Question: at which biaxial strain in the (100) plane does the volume per atom of TiNbO4 (Cmmm) reach 10.6 Å³, within 0.1 Å³? Calculations with PBEsol in CP2K answer it. Runs are possible only at the following settings: -3, -2, -1 and 0 %.

A first run at 0 % yields 11.1 Å³. So far the value is too high, and stretching a crystal usually gives it more volume. Hence the next run uses -1 %. Result: 10.9 Å³.

Right direction, too short a step. Going further, to -3 %, gives 10.6 Å³. This matches the target of 10.6 Å³ within the tolerance, so the search ends after three runs.